The task is to find the biaxial strain in its plane that brings the electron affinity of MoS2 (single layer) to 4.510 eV. A deviation of up to 0.030 eV is accepted. We use HSE06@PBE in GPAW 26.7.0. All structures were first relaxed with PBE. The calculations here used those structures. Only the settings 0, +1.2, +2.4 and +3.6 % are available for runs.

We start at 0 %. The result is 3.891 eV. The search started from an extreme setting. That run gave a value that was too low. All remaining settings therefore lie on one side. The next choice was +2.4 %, which gave 4.301 eV. By a linear estimate from the last two runs, the target lies near +3.6 %. The closest setting is +3.6 %. Its result is 4.489 eV. This is close enough to the target of 4.510 eV. The search stops here.